Search over pressure for a chosen lattice parameter c of Zr3TiO8 (I4/mmm)

At which pressure does the lattice parameter c of Zr3TiO8 (I4/mmm) come to 9.925 Å, within 0.004 Å? This was answered with PET-MAD-S 1.6+D3(BJ) calculations in UPET 0.3.1. Runs were possible only at 0, 2, 4 and 6 GPa.

The first run, at 0 GPa, gave 10.002 Å. It is known that pressure usually shortens the lattice parameters. Because the current value was too high, 4 GPa was chosen next. It gave 9.951 Å. A straight line through the last two runs reached the target at about 6.0 GPa. The nearest available setting, 6 GPa, gave 9.926 Å. The tolerance was met at this point, and the search for 9.925 Å was complete.